To find the pressure at which the change in volume per atom of NbMoN2 (P-6m2) comes to -1.429 % within 0.100 %, we ran MACE-MPA-0 calculations in MACE. Runs were only possible at 2.5, 5, 7.5 and 10 GPa.

The search began at 2.5 GPa. The result was -0.723 %.

After the first run at the end of the range gave too high a value, the only settings left were on one side of it. We ran 5 GPa next. The result was -1.415 %.

The value was within the tolerance, so we stopped after two runs.